### Tuning the band gap of AlAgO2 (R-3m) by share of Al replaced by Ga

At what share of Al replaced by Ga is the band gap of AlAgO2 (R-3m) equal to 1.1 eV, within 0.1 eV? r2SCAN+D3(BJ) calculations in the unnamed plane-wave code give the answer. Calculations can be done at 0, 33.3, 66.7 and 100 % and at no other setting.

At 0 % the result is 1.9 eV. Starting at the extreme setting left a value that is too high. Every remaining setting lies on one side. The next run uses 33.3 % and gives 1.7 eV. Still short of the target after a step in the right direction. At 66.7 % the result is 1.4 eV. The last step went the right way but not far enough. At 100 %, further on, the result is 1.1 eV. Close enough to the target. Search finished after four runs.